This search sought the pressure giving Hf5SiN8 (R-3m) a density of 10.12 g/cm³, within 0.03 g/cm³. All runs used MACE-MPA-0 with MACE 0.3.16. Runs were possible only at 0, 5, 10 and 15 GPa.

The search started at 0 GPa, which gave 9.89 g/cm³. The value so far was too low. Since pressure raises the density, the next run used 10 GPa, which gave 10.34 g/cm³.

A straight line through the last two runs reached the target at about 5.1 GPa. The nearest available setting, 5 GPa, gave 10.12 g/cm³. This was close enough to 10.12 g/cm³ to end the search. In total it took three runs.